## Matching a target lattice parameter a in LiZnP (half-Heusler) through the share of P replaced by Sb

At what share of P replaced by Sb does LiZnP (half-Heusler) get a lattice parameter a of 6.312 Å, within 0.030 Å? Calculations with PET-MAD-S 1.6 in UPET answer that. Settings other than 0, 25, 50, 75 and 100 % could not be run, so only those values are covered.

A first run at 75 % yields 6.179 Å. To see which way to go from a value that is too low, a second run at 100 % is needed. It gives 6.331 Å.

With that, the target is met within tolerance and no further runs are needed. Exactly 6.312 Å would fall at about 96.9 %, interpolated between the runs.